This entry searches 9 indium-doped crystals that contain selenium for a substitution energy of 0.23 eV, allowing a deviation of 0.05 eV. Each candidate is calculated separately with PBEsol in GPAW 26.7.0.

Listed below is the change in volume per atom of each candidate, as found in earlier calculations.

```json
[
  {"candidate": "Ge3TeSeS", "crystal structure": "P3m1", "defect": "In-doped, cell of 24 atoms", "change in volume (%)": 0.846},
  {"candidate": "Sn4Pb2Te3Se3", "crystal structure": "P2/m", "defect": "In-doped, cell of 24 atoms", "change in volume (%)": -0.533},
  {"candidate": "SnSeS", "crystal structure": "I4_1md", "defect": "In-doped, cell of 24 atoms", "change in volume (%)": -0.619},
  {"candidate": "Mg2CdSnSe4", "crystal structure": "P4/mmm", "defect": "In-doped, cell of 32 atoms", "change in volume (%)": 0.532},
  {"candidate": "CdSnSe2", "crystal structure": "P4/mmm", "defect": "In-doped, cell of 32 atoms", "change in volume (%)": 0.666},
  {"candidate": "Zn3CdTe2Se2", "crystal structure": "Pm", "defect": "In-doped, cell of 32 atoms", "change in volume (%)": 2.310},
  {"candidate": "Zn2TeSe", "crystal structure": "R3m", "defect": "In-doped, cell of 28 atoms", "change in volume (%)": 3.008},
  {"candidate": "GaCuSe2", "crystal structure": "I-42d", "defect": "In-doped, cell of 32 atoms", "change in volume (%)": 1.358},
  {"candidate": "CdSe", "crystal structure": "zinc blende", "defect": "In-doped, cell of 32 atoms", "change in volume (%)": 1.094}
]
```

The choice follows a trend seen in earlier results for indium-doped crystals that contain selenium, in which a larger change in volume per atom mostly goes with a higher substitution energy.

1. Starting with In-doped Zn2TeSe, one obtains a substitution energy of 1.41 eV.
2. This is too high, so a crystal with a smaller change in volume per atom is taken next: In-doped Mg2CdSnSe4, whose change in volume per atom is 0.532 %. It gives 0.21 eV.

For In-doped Mg2CdSnSe4 the result, 0.21 eV, is within the required tolerance. The search is complete after two runs.